# On the biaxial strain in the (001) plane required for a given density in ZrHfSiGeO8 (I-4m2)

The aim is to find the biaxial strain in the (001) plane at which ZrHfSiGeO8 (I-4m2) has a density of 6.00 g/cm³, to within 0.02 g/cm³. Calculations were carried out with PET-MAD-S 1.6 in UPET 0.3.1. Runs can be carried out at 0, +1.2, +2.4 and +3.6 % and at no other settings.

Starting at 0 %, the calculation returns 6.11 g/cm³.

So far the value is too high. It is known that stretching a crystal usually lowers its density. The search therefore continues with +1.2 %, and the result is 6.01 g/cm³. This result is close enough to the target, within the stated tolerance, and the search ends at this point.